## Finding the biaxial strain in the (0001) plane that gives Li2TaNbS6 (R3) the wanted band gap

So here's the problem: for Li2TaNbS6 (R3), what biaxial strain in the (0001) plane gives a band gap of 0.865 eV, to within 0.007 eV? We'll work it out with PBE calculations in GPAW. The set of possible runs is limited to -2, -1, 0, +1 and +2 %.

Our first setting is 0 %, and it gives 0.836 eV. We're below the target, and from one run we can't see which way to go. The next run, at +1 %, gives 0.870 eV. So the result falls within the tolerance, and the search is finished after two runs.